Biaxial strain in the (0001) plane as a control parameter for the minimum direct gap of TiCd2SnO6 (R3)

The biaxial strain in the (0001) plane at which the minimum direct gap of TiCd2SnO6 (R3) reaches 2.240 eV, within 0.010 eV, was determined from LDA calculations performed with SIESTA. The atomic positions and cell parameters had been optimized with r2SCAN before these calculations were performed. Runs can be performed only at the settings -1, 0, +1 and +2 %, and no intermediate values are accessible.

A first run at +2 % gave 2.076 eV.
The first run was performed at an end of the range of settings and fell short of the target. The remaining candidates therefore lay on one side only, and the calculation was repeated with +1 %, giving 2.165 eV.
Linear estimation from the last two runs gives approximately +0.2 %. The calculation was therefore performed at 0 %, the nearest setting available, and gave 2.241 eV.
This meets the target: at 0 %, a value of 2.241 eV is obtained, close to 2.240 eV, after three runs.